For GeO2 (rutile), the share of Ge replaced by Ti is sought at which the lattice parameter a equals 4.43 Å within a tolerance of 0.01 Å. The calculations are done with rigid-ion Morse in LAMMPS. Runs are possible at 0, 25, 50, 75 and 100 %, and at no intermediate or other setting.

At 75 %, the first calculation yields 4.54 Å. The result lies above the target, and one run alone does not indicate the direction of change. A second run at 25 % gives 4.46 Å. Drawing a straight line through the last two points puts the target near 6 %. The next run is therefore made at 0 %, the nearest available setting, and gives 4.43 Å. This is within the tolerance, and the search ends here.